**Search among crystals that contain antimony for a given Young's modulus**

Which of 9 crystals that contain antimony has a Young's modulus of 104.84 GPa, within 2.00 GPa? Runs with MACE-MPA-0+D3(BJ) in MACE 0.3.16 test one candidate at a time.

Table: mean nearest-neighbour distance for each candidate, from earlier calculations.

```
candidate	structure	mean nearest-neighbour distance (Å)
Y2Bi3SbBr2O8	I4mm	2.364
GaIn4Sb2As3	Cm	2.616
Ba2BiSbO6	Fm-3m	2.251
Ga6SbAsP4	Cm	2.388
ScSb3Te2Se4	R3m	2.847
In5Sb2As2P	Imm2	2.643
Bi4Sb4Te5SeS6	Pm	2.894
AlGa2Sb3	P3m1	2.651
Sb2Te3	Pnma	2.915
```

For crystals that contain antimony, earlier results link mean nearest-neighbour distance and Young's modulus. A larger mean nearest-neighbour distance mostly comes with a lower Young's modulus. The choice below follows this. The first candidate, ScSb3Te2Se4, gives 43.24 GPa. The result is too low. Next is a crystal with a smaller mean nearest-neighbour distance: Y2Bi3SbBr2O8, with 2.364 Å. It gives 103.29 GPa. This crystal meets the target. The search is complete.